The aim here is to find the biaxial strain in the (0001) plane for which Ni4Si3Ge (R3) has a density of states near the Fermi level of 0.375 states/eV per atom, to within 0.004 states/eV per atom. Calculations were carried out with Quantum ESPRESSO at the PBE level. Runs are available at -3, -2, -1 and 0 % and at no other settings.

The initial setting of 0 % results in 0.369 states/eV per atom. An undershoot at the very first run, which used the outermost setting, leaves a single direction open. Moving one step in that direction, to −1 %, gives 0.378 states/eV per atom. With the target of 0.375 states/eV per atom now matched within the tolerance, the search ends after two runs. Interpolation between the calculated points suggests that exactly 0.375 states/eV per atom corresponds to approximately −0.67 %.